The question is which pressure brings the Fermi velocity of Te (Pm-3m) to 16.1 ×10⁵ m/s, within 0.1 ×10⁵ m/s. It is answered with PBEsol in VASP 6.6.1. The data set covers 0, 1.5, 3 and 4.5 GPa and no other settings.

We start at 0 GPa. This gives 15.5 ×10⁵ m/s. At the end setting of the first run, the value was too low. So the search can only move one way. 1.5 GPa comes next, with a result of 15.8 ×10⁵ m/s.

A linear estimate places the target at about 3.0 GPa. So the next run is at 3 GPa, which gives 15.9 ×10⁵ m/s. The direction is right, but the step was too small. A run at 4.5 GPa gives 16.1 ×10⁵ m/s. This is within the tolerance. The search ends here.